# The pressure at which Ni3B (Pnma) reaches a given lattice parameter b

Goal: the pressure where Ni3B (Pnma)'s lattice parameter b comes to 6.5341 Å, within 0.0050 Å. Calculations are done with PET-OMat-S in UPET. We can run the calculation at 0, 3, 6 and 12 GPa only.

We begin at 0 GPa and get 6.5895 Å. So far the value is too high. Since pressure usually shortens the lattice parameters, we move to 3 GPa. The result is 6.5604 Å. A linear estimate from the last two runs gives about 5.7 GPa. The closest setting we can use is 6 GPa. The result is 6.5337 Å. That is close enough. The search took three runs.